**Target shear modulus within crystals that contain molybdenum**

Among 8 crystals that contain molybdenum, one with a shear modulus of 105.0 GPa is sought. The tolerance is 0.3 GPa. Calculations run one by one with the unnamed plane-wave code and r2SCAN+D3(BJ). The volume per atom of every candidate is known from earlier calculations. It is listed below.

| candidate | structure | volume per atom (Å³) |
|---|---|---|
| WMoSe2S2 | P3m1 | 19.13 |
| WMoSeS3 | P3m1 | 18.53 |
| NbMoS4 | P-6m2 | 18.65 |
| MoTeSe | P-6m2 | 22.81 |
| MoSiSn | P3_212 | 16.17 |
| NbMo3S8 | Imm2 | 18.19 |
| TaMoS4 | P-6m2 | 18.67 |
| MoSe2 | P6_3/mmc | 20.47 |

The choice of candidate follows a rule for crystals that contain molybdenum. In earlier results, a larger volume per atom mostly came with a lower shear modulus.

First, MoSe2 is calculated. It gives 36.1 GPa.

A result that is too low calls for a smaller volume per atom. The candidate MoSiSn has 16.17 Å³. It yields 105.0 GPa.

This is the crystal sought. The search stops after two runs.